## On the choice of biaxial strain in the (001) plane that gives Li2MnCoAs2 (P-4m2) a desired strain normal to the plane

The question here is at which biaxial strain in the (001) plane the strain normal to the plane of Li2MnCoAs2 (P-4m2) reaches -1.60 %, within 0.20 %, and calculations with MACE-MPA-0 in MACE are used to answer it. The calculations, however, can be carried out only at the settings -2.4, -1.2, +1.2 and +2.4 %, and the answer must therefore be sought among these values.

We begin at +1.2 %, where the calculation gives -0.86 %. It is known that a crystal that is stretched in a plane usually gets thinner across it. With the current value too high, this fixes the side on which the search must continue, and the run with +2.4 % returned -1.68 %.

That is close enough to -1.60 %, so no further run is needed. The setting that gives exactly -1.60 % lies, by interpolation between the runs, at about +2.28 %.